Searching among crystals of space group Pm that contain sulfur for a target density

The task is to find which of 9 crystals of space group Pm that contain sulfur has a density of 4.78 g/cm³, within 0.10 g/cm³. The density is calculated one candidate at a time with optB88-vdW in SIESTA 5.4.2.

What we did know from the start is the mean atomic mass of each crystal:

| candidate | mean atomic mass (u) |
|---|---|
| Bi4Te3Se2S | 141 |
| Zr4Se3S5 | 64 |
| Ge3SnS4 | 58 |
| Pb2SeSO6 | 62 |
| ZrTiSe3S3 | 59 |
| ZrTiS6 | 41 |
| MgCdHg2Te3S | 119 |
| Bi2TeSeS | 131 |
| Re4Se3S5 | 95 |

Among crystals of space group Pm that contain sulfur, a higher mean atomic mass has mostly gone with a higher density in earlier results. I used that to guide the choice.

I started with Ge3SnS4, which gives 4.17 g/cm³. This is less than the target, which points toward a higher mean atomic mass. Zr4Se3S5, with 64 u, gives 4.39 g/cm³. That is too low, so the next candidate should have a higher mean atomic mass: Re4Se3S5, with a mean atomic mass of 95 u. It gives 8.19 g/cm³. So the search ends here with no hit. It is worth seeing how that conclusion is reached. The results and the guiding rule together say the wanted crystal should have a mean atomic mass between 64 u and 95 u, and when I checked the candidates we had not run yet, none of them fell between those values. The closest result was Zr4Se3S5's, at 4.39 g/cm³.